This search looks for the share of As replaced by P at which InAs (zinc blende) has a volume per atom of 26.779 Å³, within 0.050 Å³. Each run uses GFN1-xTB in tblite. Runs are available only at 0, 25, 50, 75 and 100 %.

The search starts at 75 %. The result is 26.926 Å³. The value is above the target. The direction is not yet known. A second run at 25 % gives 27.676 Å³. The last step went the wrong way. The next run is at 100 %, on the other side. It gives 26.671 Å³. No setting meets the target of 26.779 Å³. The two neighbouring settings 75 % and 100 % give results on either side of it. Both miss the tolerance. The best available setting is 100 %, which gives 26.671 Å³. Linear interpolation puts the target near 89 %.